### Adjustment of the pressure to reach a chosen mean nearest-neighbour distance for In3Cu2Sn (Amm2)

The aim here is to find the pressure at which In3Cu2Sn (Amm2) has a mean nearest-neighbour distance of 2.767 Å, within 0.002 Å, using PBEsol calculations in VASP 6.6.1. Only the settings 0, 1.5, 3 and 4.5 GPa are available for runs in this workflow.

Starting at 0 GPa gives a value of 2.811 Å. Because pressure usually brings the atoms closer together and the current value is too high, the workflow selects 3 GPa as the next setting. It returns 2.780 Å. A straight line through the last two runs reaches the target at about 4.3 GPa. The nearest available setting is 4.5 GPa, which gives 2.766 Å. At 4.5 GPa the result, 2.766 Å, lies within tolerance of the target of 2.767 Å, and the search ends after three runs.